Using VASP with PBE, we change the strain along [100] under uniaxial stress for Sc3CoBC3 (Cm) until its uniaxial stress lies within 0.4 GPa of -1.8 GPa. No setting other than -1.5, -0.75, +0.75 and +1.5 % can be run.

We start at +1.5 % and obtain 3.7 GPa. The current result is too high. Because more stretching needs more tensile stress, the step goes to -0.75 %. It gives -2.0 GPa. That meets the target -1.8 GPa within the tolerance. Search complete after two runs. Exactly -1.8 GPa would require about -0.671 %, by interpolation between the runs.